The task: among 9 films with (110) faces, find one with an electron affinity of 3.63 eV, give or take 0.10 eV. Each candidate is calculated separately with HSE06, using VASP 6.6.1. Keep in mind that the geometries come from an earlier relaxation with PBEsol.

For each candidate, the band gap is known from earlier calculations and is shown in the table.

| candidate | crystal structure | film | band gap (eV) |
|---|---|---|---|
| In3SbAs2(110) | – | 13 Å, Sb at the surface | 0.97 |
| CdSnAs2(110) | I-42d | 6.5 Å | 0.75 |
| ScPdSb(110) | half-Heusler | 11.1 Å | 0.26 |
| Al3Sb2P(110) | Cmc2_1 | 12.5 Å | 1.87 |
| Th5Si5S4O16(110) | – | 13 Å, S at the surface | 3.28 |
| GeSn(110) | zinc blende | 6.5 Å, H-capped | 1.67 |
| NaLiCl2(110) | P4/mmm | 8.1 Å | 6.55 |
| YbH2(110) | Pnma | 5.9 Å | 3.72 |
| CaTe(110) | rock salt | 20.0 Å | 2.11 |

For films with (110) faces, earlier results show the band gap and the electron affinity mostly moving in opposite directions, so a larger band gap suggests a smaller electron affinity. That guides our choice.

Our first calculation is for YbH2(110), and it gives an electron affinity of 1.38 eV. Being below the target, the result points to a smaller band gap. For ScPdSb(110) (band gap 0.26 eV), the calculation gave 3.70 eV. So this crystal is the one we were looking for.